Task: find the biaxial strain in the (010) plane that gave TiTa2MoS8 (Pmm2) a density of 5.603 g/cm³, to within 0.008 g/cm³. The calculations were done with rev-vdW-DF2 in VASP. The available settings were -0.5, 0, +0.5 and +1 %, and no calculations were made between or beyond them.

The first run, at +1 %, gave 5.497 g/cm³.
Given a value that was too low, and given that stretching a crystal usually lowers its density, the search moved to +0.5 %. The calculation returned 5.535 g/cm³.
According to a straight line through the two latest points, the target lay near −0.39 %. A run at −0.5 %, as close to this as possible, gave 5.618 g/cm³.
The results at −0.5 % and +0.5 % enclosed the target, so 0 % was chosen next. This gave 5.579 g/cm³.
No setting met the target. The results for −0.5 % and 0 %, two neighbouring settings, bracketed 5.603 g/cm³, but both lay outside the tolerance. The nearest was −0.5 % at 5.618 g/cm³, and linear interpolation between them put the target at roughly −0.31 %.

The runs, in the order in which they were made, were as follows.

```
strain (%)  density (g/cm³)
1                     5.497
0.5                   5.535
−0.5                  5.618
0                     5.579
```